The task is to find the pressure that brings the volume per atom of V3Ga (Pm-3n) to 12.3 Å³, within 0.1 Å³. Each run uses MACE-MPA-0 in MACE. Only the settings 0, 4, 8 and 16 GPa are available for this search.

The search begins at 8 GPa, which yields 12.8 Å³. The value so far is too high. Since pressure lowers the volume per atom, the search moves to 16 GPa, which gives 12.3 Å³. This result is close enough to 12.3 Å³, and the search ends after two runs.